# Strain along [0001] under uniaxial stress required for a target density in Hf5CuSn3 (P6_3/mcm)

Target: a density of 12.38 g/cm³ for Hf5CuSn3 (P6_3/mcm), within 0.02 g/cm³. Parameter: strain along [0001] under uniaxial stress. Method: PBEsol in VASP 6.6.1. Calculations are available only at the following settings: -2.4, -1.2, 0, +1.2 and +2.4 %.

Run 1 at 0 % gives 12.19 g/cm³. Given that the present value is too low and that stretching a crystal usually lowers its density, the appropriate next setting is −2.4 %. It gives 12.37 g/cm³. The deviation from the target is within the tolerance, which ends the search.